For Cd5PbTeSe5 (Cm), the aim is a mean nearest-neighbour distance of 2.680 Å, within 0.005 Å. The question is what share of Se replaced by S gets there, and PET-OMat-S+D3(BJ) calculations in UPET answer it. Runs are possible at 0, 40, 60, 80 and 100 %, and at no other settings.

The search opens at 40 %, with a result of 2.625 Å. That is too low, and one run does not show which way to go, so a second run is made at 60 %. It gives 2.612 Å. Since the last step took the value away from the target, the next calculation goes the opposite way, to 0 %. It returns 2.681 Å. With that, the target of 2.680 Å is met within the tolerance after three runs.